There are 10 crystals of space group Cmcm to choose from. We look for one with a band gap of 1.8 eV, within 0.1 eV, calculating one candidate at a time with r2SCAN+D3(BJ) in VASP 6.6.1. The following table gives the volume per atom of the candidates. The values come from earlier calculations.

```
candidate	volume per atom (Å³)
CuBiCl2O	18.7
NaNbSe2O7	13.6
HfTe5	33.4
CuBiSCl2	21.3
LiNbSe2O7	13.2
ZrTe5	33.7
CsAgO	29.4
TiSe5	24.1
MgSiO3	8.0
LiBiSCl2	21.6
```

Among crystals of space group Cmcm, a larger volume per atom has in earlier results mostly gone together with a smaller band gap. The search draws on this tendency. The first candidate is ZrTe5. Its band gap comes out as 0.0 eV. The next candidate, LiBiSCl2, has a smaller volume per atom of 21.6 Å³, since the last result was too low. It gives 2.7 eV. The last two results define a straight line. It reaches the target at a volume per atom of roughly 25.6 Å³, so TiSe5, at 24.1 Å³, is next. Its value is 0.0 eV. The rule that guided the search, together with the results obtained, points to a volume per atom between 21.6 Å³ and 24.1 Å³. No candidate that remains untried has a volume per atom in this range. The search therefore ends here without a result. Of the crystals computed, LiBiSCl2 came closest, with 2.7 eV.